This search looks for the pressure at which the lattice parameter a of Mn3SnN (R-3m) equals 5.38 Å, with a tolerance of 0.01 Å. The calculations are done with PBE in VASP 6.6.1. Results can be obtained at 0, 4, 8, 12 and 16 GPa, but not at intermediate settings.

The first run, at 16 GPa, gives 5.32 Å. The value so far is too low. Since pressure usually shortens the lattice parameters, the next setting is 12 GPa. It gives 5.35 Å. A linear estimate from the last two results puts the target near 8.0 GPa. The closest setting available, 8 GPa, gives 5.38 Å. This is within the tolerance, and the search ends.